LDA calculations with Quantum ESPRESSO locate the pressure giving AlNi3 (Fm-3m) a mean nearest-neighbour distance of 2.3871 Å (tolerance 0.0020 Å). Calculations are available only at 0, 3, 6 and 12 GPa.

The first run, at 0 GPa, gives 2.3978 Å.

The current value is too high, and pressure usually brings the atoms closer together. The search therefore moves to 6 GPa, with 2.3777 Å.

The linear estimate is about 3.2 GPa. Its nearest available setting, 3 GPa, returns 2.3875 Å.

This is within tolerance of the target, and no further runs are needed.